Density of Ba2TiTaO6 (P4/mmm) as a function of biaxial strain in the (001) plane

This search looks for the biaxial strain in the (001) plane at which the density of Ba2TiTaO6 (P4/mmm) comes to 7.169 g/cm³, to within 0.006 g/cm³. MACE-MPA-0 calculations, run in MACE 0.3.16. Runs are possible only at -0.5, 0, +0.5 and +1 %.

At 0 % the result is 7.205 g/cm³. Current result: too high. Because stretching a crystal usually lowers its density, +1 % is the setting to try next. The run gives 7.123 g/cm³. A straight line through the last two runs reaches the target near +0.44 %. Nearest available setting +0.5 % gives 7.165 g/cm³. This result is close enough to 7.169 g/cm³, and the search ends.